Here, 9 sheets that contain tellurium are candidates. One of them should have an electron affinity of 4.2 eV, within 0.1 eV. The candidates are calculated one by one with LDA, using SIESTA 5.4.2. Before these calculations, the structures had been relaxed with rev-vdW-DF2. The band gap of each candidate is known from earlier calculations. The values are listed below.

| candidate | form | band gap (eV) |
|---|---|---|
| W2Te3Se | 2 layers | 0.96 |
| GeSnSb4Te8 | single layer | 0.57 |
| SnSb2Te4 | 2 layers | 0.36 |
| WTe2 | single layer | 1.11 |
| WMoTe4 | 2 layers | 1.03 |
| MoTe2 | 4 layers | 0.78 |
| GeBi2Te4 | 2 layers | 0.64 |
| GaBi2SbTe6 | single layer | 0.26 |
| WTeSe | single layer | 1.21 |

Earlier results are available for sheets that contain tellurium. They show that those with a larger band gap mostly have a smaller electron affinity, and the candidates are chosen accordingly.

For GeSnSb4Te8, taken first, an electron affinity of 4.4 eV is found.

The result is too high. A larger band gap is therefore sought. MoTe2 is chosen (0.78 eV), and it gives 4.2 eV.

With this crystal, the search is complete after two runs.